Which biaxial strain in the (001) plane brings the volume per atom of KNiF3 (cubic perovskite) to 13.62 Å³, within 0.03 Å³? Calculations with PBE, carried out in VASP, settle this. Calculations can be run only at the settings -0.75, 0, +0.75 and +1.5 %.

The first run, at 0 %, gives 13.56 Å³.

At this stage the value is too low. Because stretching a crystal usually gives it more volume, the search moves to +1.5 %. The result is 13.84 Å³.

The runs at 0 % and +1.5 % lie on either side of the target. We therefore calculate at +0.75 %, obtaining 13.70 Å³.

The search therefore finds no suitable setting. The target of 13.62 Å³ lies between the results of the adjacent settings 0 % and +0.75 %. Both lie outside the tolerance. The closer one is 0 %, which yields 13.56 Å³. Interpolating linearly between the two gives about +0.32 %.